Out of 8 elemental crystals, the goal is one with a density of states near the Fermi level of 0.723 states/eV per atom, within 0.020 states/eV per atom. Candidates are calculated one after another with HISS in the unnamed plane-wave code. From earlier calculations we already know the volume per atom of each candidate:

| candidate | structure | volume per atom (Å³) |
|---|---|---|
| Rh | I4/mmm | 13.69 |
| Ir | I4/mmm | 14.29 |
| Ru | hcp | 13.01 |
| Pt | I4/mmm | 15.14 |
| Ti | hcp | 17.09 |
| Nb | bcc | 17.85 |
| Nb | Fd-3m | 18.46 |
| Nb | hcp | 18.37 |

Among elemental crystals, a larger volume per atom has mostly gone together with a higher density of states near the Fermi level in earlier results, and we can use that to pick candidates.

First up is Nb (bcc), with a density of states near the Fermi level of 1.215 states/eV per atom. Too high. A smaller volume per atom should help, so Rh is next, with a volume per atom of 13.69 Å³, and it gives 0.712 states/eV per atom. So this crystal is the one, found after two runs.